The aim is to find the strain along [0001] under uniaxial stress at which the uniaxial stress of Nb2WCN2 (P3m1) reaches -12.6 GPa, within 1.0 GPa. This is determined by calculations with PBE in SIESTA. Results may be obtained at -1.6, -0.8, +0.8 and +1.6 %, but not at intermediate or other settings.

The search begins at +0.8 %, where the result is 5.9 GPa.

At this stage the result was too high. It is known that more stretching needs more tensile stress. Accordingly, the search moved to -1.6 %, where the calculated value was -12.2 GPa.

This satisfies the tolerance. In total the search comprised two runs.